**Choosing the biaxial strain in the (001) plane at which CoNi2PdSi4 (Pm) attains a required density**

For CoNi2PdSi4 (Pm), which biaxial strain in the (001) plane gives a density of 6.657 g/cm³, within 0.020 g/cm³? We answer this with calculations in VASP 6.6.1, using r2SCAN. Runs are possible at -3, -1.5, 0, +1.5 and +3 % and at no other settings.

A first calculation at −3 % yields 6.772 g/cm³. As things stand the result is too high. We know that stretching a crystal usually lowers its density, and this points towards −1.5 %. That setting gives 6.664 g/cm³. This is within the tolerance of the target, and the search is complete.